The question here is which of 10 films with (110) faces that contain phosphorus has an ionisation energy of 5.31 eV, within 0.05 eV. We calculate the ionisation energy one candidate at a time, with LDA in VASP 6.6.1. From earlier calculations, the band gap of every candidate is already known:

| candidate | crystal structure | film | band gap (eV) |
|---|---|---|---|
| GaPO4(110) | C222_1 | 9.7 Å | 3.975 |
| Zn2Ge2As3P(110) | – | 8 Å, P at the surface | 0.363 |
| Ga2SbP(110) | – | 9 Å, P at the surface | 0.333 |
| In2SbP(110) | – | 9 Å, P at the surface | 0.509 |
| In3SbP2(110) | – | 12 Å, Sb at the surface | 0.331 |
| In3AsP2(110) | – | 12 Å, As at the surface | 0.921 |
| InP(110) | zinc blende | 12.4 Å | 1.060 |
| Si6PN5O3(110) | – | 14 Å, P at the surface | 1.865 |
| BP(110) | zinc blende | 9.5 Å | 0.349 |
| AlP(110) | zinc blende | 3.8 Å | 2.178 |

Earlier results for films with (110) faces that contain phosphorus show that those with a larger band gap mostly have a higher ionisation energy. This guides which candidate to try next.

We start with In3AsP2(110), which gives 5.12 eV. We need to go up, so we try InP(110), whose band gap of 1.060 eV is larger. The calculation gives 5.34 eV. This crystal meets the target within the tolerance. The search took two runs in total.